The question is which of 12 magnesium vacancies has a defect formation energy of 1.7 eV, within 0.4 eV. We calculate the defect formation energy with r2SCAN in the unnamed plane-wave code, one candidate at a time. Earlier calculations already give the outward shift of the neighbours for every candidate. These values are collected here.

| candidate | crystal structure | defect | mean outward shift of neighbours (Å) |
|---|---|---|---|
| Mg4ZnHgSe2S4 | Cm | Mg vacancy (site 3 of 4), cell of 23 atoms | 0.261 |
| MgCdSeS | P3m1 | Mg vacancy, cell of 35 atoms | 0.034 |
| YMgAg | P-62m | Mg vacancy, cell of 26 atoms | −0.015 |
| Sr2MgReO6 | Fm-3m | Mg vacancy, cell of 39 atoms | 0.076 |
| MgGaInO4 | R3m | Mg vacancy, cell of 27 atoms | 0.151 |
| Mg4Pd3 | R-3 | Mg vacancy (next to 2 Mg and 6 Pd), cell of 27 atoms | −0.310 |
| Mg2ZnHgO4 | Amm2 | Mg vacancy, cell of 31 atoms | 0.242 |
| MgCdSe2 | P3m1 | Mg vacancy, cell of 35 atoms | −0.034 |
| Mg3BN3 | P4/mmm | Mg vacancy (5-fold site), cell of 55 atoms | 0.172 |
| LiMg14Zr | Amm2 | Mg vacancy (site 1 of 7), cell of 31 atoms | −0.023 |
| MgF2 | rutile | Mg vacancy, cell of 23 atoms | 0.166 |
| MgZnO2 | Cmmm | Mg vacancy, cell of 31 atoms | 0.216 |

We let earlier results guide the search. For magnesium vacancies, those with a larger outward shift of the neighbours have mostly shown a higher defect formation energy. We started with the Mg vacancy in Mg2ZnHgO4, which gives 8.1 eV. Since the value is too high, we picked the Mg vacancy in YMgAg, which has a smaller outward shift of the neighbours of −0.015 Å. The result is 1.5 eV. The result lies close enough to 1.7 eV, which makes this crystal the one we wanted. The search ended after two runs.